Screening of crystals that contain tantalum for a target bulk modulus

A bulk modulus of 121 GPa, within 7 GPa, is the target for a search among 11 crystals that contain tantalum. Each candidate is calculated in turn with PET-OMAD-S in UPET. Listed below is the formation energy of every candidate, as known from earlier calculations.

\begin{tabular}{lr}
\hline
candidate & formation energy (eV/atom) \\
\hline
Ta2Pd5Ir5 (P2/c) & -0.369 \\
TaNb2WC2 (P3m1) & -0.463 \\
TiTa2VSi4 (Pmm2) & -0.418 \\
TaNbC2 (Cm) & -0.664 \\
TiTaN (P31m) & -1.332 \\
Ta5Pt3Si8 (Pm) & -0.462 \\
Ta6AlPt (Pm-3) & -0.309 \\
TaNbBi2 (Imm2) & 0.364 \\
ZrTaGe2 (R-3m) & -0.450 \\
TaVN2 (P321) & -1.235 \\
TaAl3 (I4/mmm) & -0.313 \\
\hline
\end{tabular}

Among crystals that contain tantalum, a higher formation energy has mostly gone with a lower bulk modulus in earlier results. The choice of candidate is guided by this.

The search starts with ZrTaGe2, which gives 137 GPa.

As the last value lies above the target, TaAl3, with a higher formation energy of -0.313 eV/atom, follows. It yields 123 GPa.

The result for TaAl3, 123 GPa, meets the target.